At which biaxial strain in the (001) plane does the lattice thermal conductivity at 300 K of ZnS (zinc blende) come to 39.38 W/(m K), to within 0.40 W/(m K)? Calculations with PET-OMAD-S in UPET are used to answer this. Calculations are available only at the following settings: -1, 0, +1 and +2 %.

The search begins at 0 %, where the result is 45.23 W/(m K). The result lies above the target. To establish the direction of the trend, a second run is performed at -1 %, with the result 47.26 W/(m K). Linear estimation from the two latest results suggests a setting of about +2.9 %. The nearest one available, +2 %, returns 39.33 W/(m K). The result is within the tolerance, so no further run is needed. In total, three runs were made.